### Li5GaTeN2 (P4/mmm): reaching a target mean nearest-neighbour distance by varying the biaxial strain in the (001) plane

Search for Li5GaTeN2 (P4/mmm): at what biaxial strain in the (001) plane is the mean nearest-neighbour distance equal to 2.1208 Å, within 0.0009 Å? Each run is a PET-MAD-S 1.6 calculation in UPET. Runs are available only at -1, -0.5, 0, +0.5 and +1 %.

Run 1 at −0.5 % gives 2.1090 Å. So far the value is too low. The search moves to +0.5 % because stretching a crystal usually moves its atoms apart. Result: 2.1187 Å. The value moved the right way, not far enough. Going on to +1 % gives 2.1230 Å. Neither +0.5 % nor +1 % gives a result within the tolerance, though 2.1208 Å lies between the two. The best available is +0.5 %, which gives 2.1187 Å. Interpolating linearly gives about +0.74 % for the target.